For FeCo2Ni3 (C2/m), the pressure is varied until the calculated lattice parameter b equals 3.397 Å within 0.004 Å. All runs use PBEsol in the unnamed code. Calculations are available only at the settings 0, 5, 10 and 20 GPa.

The search begins at 0 GPa, where the result is 3.443 Å. At this stage the value was too high. It is known that pressure usually shortens the lattice parameters. The search therefore turned to 10 GPa, and the result was 3.399 Å. Since this value is within the tolerance of the target value, no further runs are needed.